### Screening crystals of two elements for a target minimum direct gap

The task in this entry is to find, among 14 crystals of two elements, one whose minimum direct gap is 2.799 eV within 0.300 eV. Each candidate is calculated separately with optB86b-vdW in VASP. Before these calculations I relaxed the crystal structures with a different method, r2SCAN+D3(BJ).

I list the candidates with their mean atomic mass, which is known in advance.

```
candidate,structure,mean atomic mass (u)
SiF4,C2/c,20.8
Te2C,R-3c,89.1
As2Te3,C2/m,106.5
GaSe,P6_3mc,74.3
GaSe,P6_3/mmc,74.3
SnF4,C2/c,38.9
SnS2,P6_3mc,60.9
AlSe,P6_3mc,53.0
PCl2,P-1,34.0
CO2,R-3c,14.7
C5F4,P2_1/c,15.1
GaTe,P-6m2,98.7
InSe,P6_3mc,96.9
AsF5,P6_3/mmc,28.3
```

For crystals of two elements, earlier results show that a smaller minimum direct gap mostly comes with a higher mean atomic mass. This guides my choice among the candidates.

A first calculation, for SiF4, gives a minimum direct gap of 8.049 eV.

That is too high, so I turn to a crystal with a higher mean atomic mass: Te2C, whose mean atomic mass is 89.1 u. It gives 1.204 eV.

Too low. I therefore pick SnS2, whose mean atomic mass is lower at 60.9 u, and obtain 1.513 eV.

Since the result lies below the target, I choose a candidate with a lower mean atomic mass. It is SnF4 (38.9 u), and the result is 2.730 eV.

This crystal meets the target of 2.799 eV, so the search ends here.